Goal: a band gap of 2.2 eV, within 0.1 eV, among 11 crystals of space group R3. Candidates are calculated singly with LDA in CP2K 2026.2. From earlier calculations, the candidates have the following formation energies:

```
candidate   formation energy (eV/atom)
Al3BiO6                        −2.7029
Mg2SiGeSe6                     −0.5353
Zr6CN3                         −1.5615
ScGa2InO6                      −2.4527
Ge7Sn                           0.1403
Na2TiMoO6                      −2.5903
AlGa2InSe6                     −0.5256
SbAsI6                         −0.6717
Sc2SnPbO6                      −2.6901
Cd2BiSbO6                      −1.2979
YBiI6                          −1.3407
```

Earlier results hold a useful trend for crystals of space group R3. Their band gaps mostly fall as their formation energies rise, so a higher formation energy points to a smaller band gap, and this guides the choice.

Starting with Cd2BiSbO6, the band gap comes out as 1.5 eV. The result is too low. With a lower formation energy of −1.5615 eV/atom, Zr6CN3 is next and gives 0.0 eV. The step to Zr6CN3 went the wrong way, contrary to the rule of thumb. The formation energy is only part of the picture. Since the value is below the target, Al3BiO6 is chosen for its lower formation energy of −2.7029 eV/atom. Its result is 2.5 eV. Joining the last two results by a straight line gives a formation energy of about −2.5659 eV/atom. Among those left, Na2TiMoO6, at −2.5903 eV/atom, is nearest. Its result is 1.8 eV. Too low, so we move to a lower formation energy. For Sc2SnPbO6, with −2.6901 eV/atom, the result is 2.2 eV. This is the crystal sought. It was found after five runs.